Among 14 crystals that contain silicon, which one has a density of 3.572 g/cm³? The tolerance is 0.200 g/cm³. Candidates are calculated one after another with PBEsol in VASP. Each candidate's mean atomic mass is already known. The table below shows these values.

| candidate | mean atomic mass (u) |
|---|---|
| SiPb7 (P3m1) | 185 |
| Si4GeSn2PbO16 (Cm) | 37 |
| Zr2HfCo6Si6 (C2/m) | 59 |
| Mg3Ti2ZnSi2O12 (P1) | 24 |
| Ti2SiPb3O9 (P4/mmm) | 59 |
| Au4SiGeSb4 (Amm2) | 138 |
| CoPtMo2Si2 (R-3m) | 84 |
| Si7Sn9 (Pm) | 79 |
| CoSi2 (P4/mmm) | 38 |
| TiSi2 (P6_222) | 35 |
| LaCrSi (P4/nmm) | 73 |
| Si3Ge (P3m1) | 39 |
| Si9Sn7 (R3m) | 68 |
| TiTaSi3Ge (C2) | 64 |

For crystals that contain silicon, earlier results link the mean atomic mass and the density. Where the mean atomic mass is higher, the density is mostly higher. This guides the selection. Candidate one is Si7Sn9. Its calculated density is 4.737 g/cm³. The value is above the target. The next candidate needs a lower mean atomic mass. Zr2HfCo6Si6 has 59 u and gives 7.470 g/cm³. For Zr2HfCo6Si6, the result went the wrong way. The mean atomic mass alone does not determine the outcome. To bring the value down, Mg3Ti2ZnSi2O12 is calculated (mean atomic mass 24 u, lower): 3.679 g/cm³. The tolerance is met by this crystal. The search took three runs in total.